In this section, the strain along [0001] under uniaxial stress was sought at which the c-axis lattice thermal conductivity at 300 K of GaN (wurtzite) reached 225 W/(m K) to within 2 W/(m K). The runs were made with PET-OMat-S in UPET 0.3.1. No settings other than -3, -2, -1 and 0 % could be used for the runs.

The value obtained in the first run, at 0 %, was 182 W/(m K).

A value that was too low came from the first run, which had used the outermost setting. This left settings on a single side, and the run with -2 % that came next gave 212 W/(m K).

A linear estimate from the last two runs placed the target near -2.9 %. The run was made at the nearest available setting, -3 %, and gave 224 W/(m K).

With this value inside the tolerance, the search was complete after three runs.